Which of 14 crystals of space group P-6m2 has an electronic permittivity of 3.98, within 0.20? Electronic permittivity is calculated one candidate at a time with PBEsol in Quantum ESPRESSO. The table gives the band gap of each candidate, taken from earlier calculations.

```
candidate,band gap (eV)
Ba3SeS2,2.003
WN2,1.114
KCaCO3F,4.433
KSrCO3F,4.212
Na2Be3S4,2.329
Mg2BrCl3,2.845
BaSrO2,2.651
Y2Se2S,0.772
Cs3BrCl2,4.484
SnSiO4,2.774
Tl3IBr2,1.595
La2HS2F,1.796
Mg2ScSe3F,1.501
La2HSe2F,1.630
```

In earlier results for crystals of space group P-6m2, the electronic permittivity is mostly lower when the band gap is larger. This is used to pick candidates.

Mg2BrCl3 first: 2.89. That is too low, so the next candidate has a smaller band gap: Na2Be3S4, with 2.329 eV. It gives 3.85. This crystal lies within tolerance of the target, and the search is complete.